The aim is to determine the strain along [001] under uniaxial stress at which the volume per atom of GdNiRuSi2 (I-4m2) reaches 16.05 Å³ to within 0.01 Å³. The question is addressed through calculations with PBE in VASP 6.6.1. Runs were possible at 0, +0.75, +1.5 and +2.25 % only, and the discussion below is confined to these settings.

A first run is made at 0 %, yielding 15.99 Å³. At +1.5 %, the calculation gives 16.10 Å³. This setting was selected because the preceding value was too low and because stretching a crystal usually gives it more volume. From the last two runs, a linear estimate gives about +0.82 %. Of the available settings, +0.75 % lies closest, and it yields 16.05 Å³. This is sufficiently close to the target value of 16.05 Å³, and the search ends here.